Which of 15 crystals that contain boron has a mean nearest-neighbour distance of 1.730 Å, to within 0.020 Å? Calculations with r2SCAN in the unnamed code, one candidate at a time, answer this. The table below gives the mean atomic mass of each candidate, which is already known.

```
candidate          mean atomic mass (u)
Al5BP6 (Cm)                       27.63
GaB6P7 (R3m)                      25.10
Cu2B2SeS3 (C2)                    40.48
CrB (Cmcm)                        31.40
YSc2BN4 (I4/mmm)                  30.71
BP (zinc blende)                  20.89
B3SbAsP (P3m1)                    43.35
Ru2B3 (P6_3/mmc)                  46.91
YAlBN3 (P3m1)                     28.12
TiNbB (P3m1)                      50.53
Ta2CrB2 (P4/mbm)                  87.10
Ni2BC (P2_1/m)                    35.05
Ta6Si2B (P-62m)                  128.08
TiB2 (I4_1/amd)                   23.16
Ca4LiB3N6 (Im-3m)                 20.27
```

Earlier results for crystals that contain boron show that those with a higher mean atomic mass mostly have a larger mean nearest-neighbour distance, which guides the choice.

A first calculation, for Ta6Si2B, yields a mean nearest-neighbour distance of 2.544 Å. The result is too high. Choosing a lower mean atomic mass, we take Ca4LiB3N6, whose mean atomic mass is 20.27 u, and get 1.741 Å. This crystal is the one sought, which ends the search after two runs.